**Matching a target elastic constant C12 within a set of crystals of space group P4/mmm that contain phosphorus**

Among 13 crystals of space group P4/mmm that contain phosphorus, one with an elastic constant C12 of 103 GPa ± 7 GPa is sought. Each candidate is calculated in turn, using PET-OMAD-S in UPET.

The formation energy of each candidate is known from earlier calculations:

| candidate | formation energy (eV/atom) |
|---|---|
| Ca6BiPCl6 | -1.93 |
| Mg2GePBr3 | -0.89 |
| In2Pt8P | -0.43 |
| CsSn2PCl6 | -0.62 |
| Ca6AsPCl6 | -2.06 |
| Ca6SbPCl6 | -1.98 |
| Li6AsP | -0.46 |
| Cu6AsP | 0.02 |
| Na2Mg3P2S | -0.58 |
| Mg3Ag2P2S | -0.52 |
| Sc5GaP6 | -1.26 |
| AlPt5P | -0.64 |
| Ag6AsP | 0.12 |

The choice relies on earlier results for crystals of space group P4/mmm that contain phosphorus: where the formation energy is higher, the elastic constant C12 is mostly higher.

Mg2GePBr3 is calculated first: 24 GPa. That is too low. Next comes a crystal with a higher formation energy: Cu6AsP, at 0.02 eV/atom. It gives 107 GPa. This is the crystal that was sought. The search ends.